The task is to find the strain along [110] under uniaxial stress at which the volume per atom of Sn (diamond) reaches 35.231 Å³, within 0.030 Å³. Calculations with r2SCAN in VASP answer it. The search is limited to -3, -2, -1 and 0 %. Runs cannot be made at any other setting.

A first calculation at 0 % gives 35.425 Å³. So far the result is too high. Since stretching a crystal usually gives it more volume, the search moves to −2 %. That run gives 35.063 Å³.

A linear estimate from the last two runs points to about −1.1 %. The closest setting that can be used is −1 %. The result there is 35.237 Å³. This is within the tolerance. The search ends.